### Share of Sr replaced by Ba as a handle on the band gap of Sr2ZrO4 (I4/mmm)

What we want is the share of Sr replaced by Ba at which Sr2ZrO4 (I4/mmm) has a band gap of 2.99 eV, give or take 0.01 eV. To find it, we run PBEsol calculations in VASP 6.6.1. The runs available to us cover 0, 25, 50, 75 and 100 %, and nothing in between.

Starting with 50 %, the result is 3.12 eV. The result is too high. To find out which way to go, we need a second point, taken at 75 %, and it comes out at 3.04 eV.

Put a straight line through the last two results and it crosses the target around 91 %. The closest setting on offer is 100 %, which gives 2.99 eV. That is within the tolerance, so we stop.